Search over pressure for a prescribed density of MgZn2Ag (Heusler)

Objective: find the pressure at which the density of MgZn2Ag (Heusler) reaches 7.7 g/cm³ within 0.1 g/cm³. Each run is a PBEsol calculation in VASP 6.6.1. Runs are available only at the following settings: 0, 4, 8 and 12 GPa.

First run: setting 0 GPa, result 6.9 g/cm³. The current result is too low. It is known that pressure raises the density. Accordingly, 8 GPa is chosen next. Result: 7.5 g/cm³. Assuming a linear dependence between the last two runs gives 10.7 GPa. The closest setting available, 12 GPa, yields 7.7 g/cm³. The tolerance is met. No further runs are made.